Task: find the share of In replaced by Al that gives GaIn3O6 (R3) a mean nearest-neighbour distance of 1.88 Å, within 0.01 Å. The answer comes from PBEsol calculations done in VASP. Runs can only be done at 0, 33.3, 66.7 and 100 %.

A first run at 33.3 % gives 1.98 Å.

The value lies above the target. Since the direction is not yet known, a second run follows at 100 %. It gives 1.87 Å. At 100 % the 1.88 Å target is reached, with 1.87 Å. That took two runs.